Searching crystals that contain indium for a target Young's modulus

Here there are 11 crystals that contain indium, and the goal is the one whose Young's modulus comes to 70.20 GPa, within 8.00 GPa. Each candidate is calculated separately with PET-OMat-S, using UPET 0.3.1.

Each candidate's formation energy is already known from earlier calculations, and the table below lists them:

\begin{tabular}{lrr}
\hline
candidate & structure & formation energy (eV/atom) \\
\hline
AlGaInAs3 & Pc & -0.334 \\
Al4InSb2As3 & R3m & -0.266 \\
InMo4Se8 & F-43m & -0.568 \\
Y2ScInN4 & C2/m & -1.285 \\
AlGaIn10N12 & I-42m & -0.100 \\
In3Ni6CuAu2 & Pmm2 & -0.004 \\
In4CdP4Se & R3m & -0.297 \\
Y2InN3 & I4/mmm & -1.097 \\
GaInBiSb & R3m & -0.024 \\
Sc3In2N5 & R-3m & -1.062 \\
GaInSb2 & R3m & -0.107 \\
\hline
\end{tabular}

What guides the choice is a trend in earlier results for crystals that contain indium: where the formation energy is higher, the Young's modulus is mostly lower.

We start with Y2InN3, and its Young's modulus comes out as 240.82 GPa.

We're above the target, so we pick GaInSb2, whose formation energy of -0.107 eV/atom is higher. That gives 52.39 GPa.

A straight line through the last two results puts the target at a formation energy of about -0.201 eV/atom. Among the candidates left, Al4InSb2As3 comes nearest with -0.266 eV/atom, and it gives 76.87 GPa.

So the search stops here, since this crystal is the one we were after, found after three runs.